Target: a band gap of 2.71 eV, with a tolerance of 0.10 eV, from a pool of 11 crystals of space group Pmm2 that contain oxygen. We calculate candidates one by one with revTPSS in VASP 6.6.1. We used structures already relaxed with PBE and did not relax them again.

This table gives the known mean atomic mass for every candidate.

| candidate | mean atomic mass (u) |
|---|---|
| ZrHf2VO8 | 52 |
| HfNbPb2O6 | 78 |
| Zr3HfO8 | 48 |
| ZrHf2TiO8 | 52 |
| Ta2O5 | 63 |
| Sr2ZrSnO6 | 48 |
| Sr2TiSnO6 | 44 |
| BaCaTi2O6 | 37 |
| Ti2SnPb3O9 | 65 |
| BaMgTi2O6 | 35 |
| ZrTi2Pb3O9 | 64 |

Among crystals of space group Pmm2 that contain oxygen, a higher mean atomic mass has mostly gone with a smaller band gap in earlier results. That guides which candidate we try.

For BaCaTi2O6, the first candidate, the band gap is 2.15 eV.

Too low. We move to a lower mean atomic mass and take BaMgTi2O6, with 35 u, which gives 2.68 eV.

So this crystal is the one we were looking for.